### Screening films that contain indium by band gap

Search among 15 films that contain indium for a band gap of 0.48 eV within 0.08 eV, calculating one candidate at a time with PBEsol in the unnamed plane-wave code.

Earlier calculations give the mean nearest-neighbour distance of each candidate:

| candidate | crystal structure | film | mean nearest-neighbour distance (Å) |
|---|---|---|---|
| Ga3InSbAs3(010) | Cm | 8.3 Å | 2.490 |
| AlIn2Cu3O6(010) | C2/m | 9.5 Å | 1.880 |
| InBP2(11-20) | R3m | 3.6 Å | 2.036 |
| Hf2InPt2Sb(110) | I-42d | 6.7 Å | 2.684 |
| Sc4AlInN6(010) | C2/m | 14.0 Å | 2.106 |
| InAuSn(10-11) | R-3m | 8.0 Å | 2.739 |
| ScInN2(10-10) | R-3m | 3.8 Å | 2.123 |
| LaInCu2(110) | Heusler | 7.2 Å | 2.776 |
| MgHfIn2O6(11-20) | P-3m1 | 3.5 Å | 2.026 |
| In2CuAu3(110) | P4mm | 5.0 Å | 2.763 |
| InAu3Sb2(110) | I4/mmm | 11.2 Å | 2.755 |
| LiInO2(100) | I4_1/amd | 10.8 Å | 2.141 |
| Ga2InB2Sb5(11-20) | R3m | 4.1 Å | 2.378 |
| GaInSbN(11-20) | R3m | 5.8 Å | 2.133 |
| GaInAsP(010) | Cm | 4.1 Å | 2.384 |

In earlier results for films that contain indium, the band gap is mostly smaller when the mean nearest-neighbour distance is larger. This is used to pick candidates.

The first candidate, GaInSbN(11-20), gives 0.00 eV.

That is too low, so the next candidate has a smaller mean nearest-neighbour distance: MgHfIn2O6(11-20), with 2.026 Å. It gives 2.12 eV.

Linear estimate from the last two results: mean nearest-neighbour distance about 2.109 Å. Closest remaining is Sc4AlInN6(010), at 2.106 Å, giving 0.53 eV.

This crystal meets the target of 0.48 eV within tolerance. Search ends.